Biaxial strain in the (110) plane required for a target density in BN (zinc blende)

The aim was a density of 3.42 g/cm³ for BN (zinc blende), with a tolerance of 0.01 g/cm³, reached by varying the biaxial strain in the (110) plane. All runs were done in tblite at the GFN1-xTB level. Runs were available for 0, +1, +2 and +3 %, and only for these.

The run at +2 % came first and yielded 3.38 g/cm³.

It is known that stretching a crystal usually lowers its density. With the value too low, +1 % was chosen next and gave 3.44 g/cm³. The search ended without a setting within the tolerance. Settings +1 % and +2 %, which were neighbours, gave results on either side of 3.42 g/cm³. +1 % came closest with 3.44 g/cm³. Linear interpolation between them placed the target at about +1.3 %.